### Selecting from crystals that contain tantalum by formation energy

Among 11 crystals that contain tantalum, one with a formation energy of -3.13 eV/atom (tolerance 0.10 eV/atom) is sought. Each candidate is calculated separately, r2SCAN+rVV10 in the unnamed plane-wave code.

Candidates with their known mean atomic mass:

```
candidate      structure  mean atomic mass (u)
TaVO5               Cmmm                  44.6
TaPb2BiO6           Amm2                  90.0
Ta8Nb2Ge5           C2/m                 133.1
Ba2TaBiO6          Fm-3m                  76.1
TaSi5C6             P3m1                  32.8
TaNbAl2O8             Cm                  38.0
Sr3Ta2NbO9         P-3m1                  57.4
Ca2TaBiO6           Pmm2                  56.6
Ba4TaNbAl2O12     I4/mmm                  53.5
TiTaAg2             P2/m                 111.1
TaSbC2               R3m                  81.7
```

The choice of candidates follows a trend seen earlier for crystals that contain tantalum. Those with a higher mean atomic mass mostly have a higher formation energy. The search starts at TaPb2BiO6, which gives a formation energy of -1.86 eV/atom. The result is too high. Moving to a lower mean atomic mass, Sr3Ta2NbO9 at 57.4 u gives -3.18 eV/atom. This crystal is the one that was looked for, and the search ends.